For InP (zinc blende), the biaxial strain in the (001) plane is varied until the strain normal to the plane is within 0.2 % of 2.1 %. The runs use PBE in VASP. The available settings are limited to -2, -1, +1 and +2 %.

At +2 %, the first calculation gives -2.1 %. The value so far is too low. Since a crystal that is stretched in a plane usually gets thinner across it, the next setting is -1 %, which gives 1.0 %. A straight line through the last two runs reaches the target at about -2.1 %. The nearest available setting is -2 %, which gives 2.1 %. This is within the tolerance, and the search ends here.